**Search over biaxial strain in the (010) plane for a chosen mean nearest-neighbour distance of Si4Ge5Sn (Cm)**

For Si4Ge5Sn (Cm) we search for the biaxial strain in the (010) plane that gives a mean nearest-neighbour distance of 2.456 Å within 0.004 Å. Each run is a PBE calculation in CP2K. Calculations can be done at 0, +1.2, +2.4 and +3.6 %, and at no other setting.

Starting point: +3.6 %, which gives 2.495 Å. Our last value was too high, and since stretching a crystal usually moves its atoms apart, we know where to look next. The run at +2.4 % gives 2.482 Å.

Drawing a straight line through the last two points puts the target near 0.0 %. So we go to 0 %, which gives 2.449 Å. The target lies between the results at 0 % and +2.4 %, so the next run is at +1.2 %, between the two. It gives 2.467 Å. Between the neighbouring settings 0 % and +1.2 % the result passes through 2.456 Å, but neither run lands within the tolerance. The nearest is 0 % with 2.449 Å. A straight line between the two results puts the crossing at about +0.5 %. No setting is found.

Below is the full list of runs, in the same order as they were made.

```
strain (%)	mean nearest-neighbour distance (Å)
3.6	2.495
2.4	2.482
0	2.449
1.2	2.467
```